Selection of a crystal by minimum optical phonon frequency from crystals that contain aluminium

Among 10 crystals that contain aluminium, a crystal with a minimum optical phonon frequency of 84.0 cm⁻¹, within 3.0 cm⁻¹, was sought by calculating the minimum optical phonon frequency of one candidate after another with PET-MAD-S 1.6 in UPET. Earlier calculations give the bulk modulus for each candidate, as shown below.

```json
[
  {"candidate": "AlGa4Bi5", "structure": "I-4", "bulk modulus (GPa)": 41},
  {"candidate": "Al2BAsP2", "structure": "Imm2", "bulk modulus (GPa)": 92},
  {"candidate": "AlIn4Sb3P2", "structure": "R3m", "bulk modulus (GPa)": 51},
  {"candidate": "AlHgW2O8", "structure": "C2/c", "bulk modulus (GPa)": 82},
  {"candidate": "ScAl2Ga3N6", "structure": "P3m1", "bulk modulus (GPa)": 185},
  {"candidate": "Al2GaN3", "structure": "I-4m2", "bulk modulus (GPa)": 196},
  {"candidate": "TiAl2Pt", "structure": "P3m1", "bulk modulus (GPa)": 126},
  {"candidate": "Al2CuAu", "structure": "P3m1", "bulk modulus (GPa)": 104},
  {"candidate": "YAl2InN4", "structure": "P2/m", "bulk modulus (GPa)": 207},
  {"candidate": "AlGa4BN6", "structure": "P3m1", "bulk modulus (GPa)": 207}
]
```

For crystals that contain aluminium, earlier calculations indicate that the minimum optical phonon frequency is mostly higher where the bulk modulus is higher. The search made use of this. The first candidate is Al2CuAu, whose minimum optical phonon frequency comes out as 77.7 cm⁻¹. Too low a value calls for a higher bulk modulus, so TiAl2Pt, with 126 GPa, follows and gives 85.5 cm⁻¹. This crystal is therefore the one that was sought, and the search ended there.